I search for the strain along [010] under uniaxial stress that brings the transverse strain of Mg4Cd3O7 (Imm2) to 0.171 % ± 0.040 %, calculating with LDA in CP2K. I can run calculations only at the following settings: -1, -0.5, +0.5 and +1 %.

Starting at +1 %, I get -0.379 %. Result so far: too low. It is known that a crystal that is stretched in one direction usually shrinks across it, which points to -0.5 %. That run gives 0.184 %.

That is within the tolerance, so the search ends here. Between the runs, an interpolation puts the exact value of 0.171 % at about -0.465 %.